### Pressure as a control on the mean nearest-neighbour distance of YScAlN3 (Imm2)

Using MACE-MPA-0+D3(BJ) in MACE 0.3.16, we look for the pressure that brings the mean nearest-neighbour distance of YScAlN3 (Imm2) to 2.112 Å, within 0.002 Å. Runs are available at 0, 4, 8 and 12 GPa and at no other setting, so the answer must be one of these.

At 0 GPa, our first run yields 2.147 Å.

The value so far is too high. Since pressure usually brings the atoms closer together, we move to 4 GPa, which gives 2.135 Å.

The last two runs, joined by a straight line, put the target at about 11.7 GPa. We take 12 GPa as the nearest setting and find 2.113 Å.

This result meets the target within the tolerance, and the search ends.

The following table gathers each of these runs in the sequence we performed them.

| pressure (GPa) | mean nearest-neighbour distance (Å) |
|---|---|
| 0 | 2.147 |
| 4 | 2.135 |
| 12 | 2.113 |